### Strain along [001] under uniaxial stress as a handle on the volume per atom of Ru2SiGe (P2_1)

So, for Ru2SiGe (P2_1), we're looking for the strain along [001] under uniaxial stress where the volume per atom comes out at 13.43 Å³, within 0.01 Å³. Each run is a PET-OMAD-S calculation in UPET 0.3.1. The runs available to us cover -0.8, 0, +0.8 and +1.6 %, and nothing in between.

Our first run is at 0 %, and it returns 13.46 Å³. We are too high at this point. The physics helps here: stretching a crystal usually gives it more volume. So we move to -0.8 %, and that gives 13.43 Å³. That is within the tolerance, so we stop.